# Finding a crystal with a wanted Debye temperature among crystals that contain calcium

There are 10 crystals that contain calcium to choose from, and the one wanted has a Debye temperature of 370.20 K, to within 10.00 K. Its Debye temperature is found by calculations with PBE in Quantum ESPRESSO 7.5, done for one candidate after another.

From previous calculations, the mean nearest-neighbour distance is known for all of the candidates. These values are collected in the table.

| candidate | structure | mean nearest-neighbour distance (Å) |
|---|---|---|
| Ca6SiCO2 | Fm-3m | 2.506 |
| CaF2 | fluorite | 2.385 |
| CaPb3 | Cu3Au type | 3.507 |
| CaSnO3 | cubic perovskite | 2.203 |
| CaPbO2 | Pmma | 2.318 |
| CaSi2 | P4_332 | 2.614 |
| Ca6Ge2SO | Fm-3m | 2.624 |
| CaTi2PbO6 | Pmm2 | 1.970 |
| SrCa2SbN | P4/mmm | 2.681 |
| Ca3GeAs | Pm-3m | 2.977 |

For crystals that contain calcium, previous calculations suggest that a larger mean nearest-neighbour distance usually goes together with a smaller value of the Debye temperature. The search made use of this trend.

The first candidate is Ca6SiCO2, and its Debye temperature comes out as 533.64 K. The value is too high. The next choice is therefore Ca3GeAs, which has a larger mean nearest-neighbour distance of 2.977 Å, and its result is 273.69 K. The last two results give a straight line. The target lies at a mean nearest-neighbour distance of about 2.802 Å. Of the candidates left, SrCa2SbN is closest (2.681 Å). It gives 372.25 K. This matches the target of 370.20 K within the tolerance, so the search among the crystals ends here.